We want to find the share of Al replaced by Ga at which AlAs (zinc blende) attains a band gap of 1.015 eV, to within 0.040 eV. This is done with a series of calculations using PBEsol in SIESTA. In answering it, we can draw only on calculations at 0, 25, 50, 75 and 100 %, the settings at which runs are possible.

The first run, at 25 %, gives 1.113 eV. Because the value exceeds the target and one point alone does not reveal the trend, we add a run at 75 %, which yields 0.700 eV.

The target lies between the results at 25 % and 75 %, so the next run is at 50 %, between the two. It gives 1.002 eV. This lies within the tolerance of the target, so the search ends here. If we interpolate between the calculated points, the value of exactly 1.015 eV corresponds to roughly 47.1 %.